Target: volume per atom of 9.853 Å³ for AlCuO2 (P6_3/mmc), within 0.020 Å³. Setting to vary: biaxial strain in the (10-10) plane. Calculations with rigid-ion Morse in LAMMPS 22 Jul 2025. The available settings are -0.8, 0, +0.8 and +1.6 %. Nothing in between can be run.

First calculation at -0.8 % gives 9.726 Å³. 0 % is next, because stretching a crystal usually gives it more volume and the value so far is too low. It gives 9.840 Å³. This is within the tolerance of the target. The search ends.